We have 10 crystals that contain aluminium. We want one whose band gap is 1.725 eV, give or take 0.200 eV. The band gap comes from SCAN calculations in VASP 6.6.1, one crystal after another. The crystal structures were relaxed beforehand with PBEsol. Each candidate has a known mean atomic mass, as follows:

```
candidate	mean atomic mass (u)
Al8SbAs3P4 (R3m)	42.89
Al2Ga4Sb3P3 (Pm)	65.92
CaZrAl2O6 (R32)	28.13
AlGa3In2Sb3As3 (P1)	87.99
YScAlInN4 (Cm)	41.46
SrZrAl2O6 (R32)	32.88
AlAu2 (I4/mcm)	140.31
Zr4AlInN2 (P-6m2)	66.84
YSc2AlN4 (I4/mmm)	32.73
Al4GaAs5 (Cm)	55.23
```

Earlier results for crystals that contain aluminium show that a higher mean atomic mass mostly goes with a smaller band gap. This guides the choice.

For AlAu2, the first candidate, the band gap is 0.000 eV. The result is below the target. Next: a crystal with a lower mean atomic mass, namely AlGa3In2Sb3As3 (87.99 u). Result: 0.000 eV. Below the target. Next candidate: Al4GaAs5, with a lower mean atomic mass of 55.23 u. Result: 1.547 eV. That matches the target. The search stops here.